# What share of O replaced by S gives ZnO (zinc blende) the lattice parameter a we want?

We want the share of O replaced by S at which ZnO (zinc blende) has a lattice parameter a of 4.623 Å, to within 0.040 Å, and we find it with PBE calculations in GPAW 26.7.0. Results can be obtained for 0, 25, 50, 75 and 100 % and nothing in between.

At 25 %, the first calculation comes out at 4.821 Å.

That lies above the target. To see which way to go, a second run is made at 75 %, and it gives 5.236 Å.

The last two runs, joined by a straight line, reach the target at roughly 1 %. So the next run is at 0 %, the nearest setting available, giving 4.619 Å.

This is close enough to the target of 4.623 Å, and the search stops.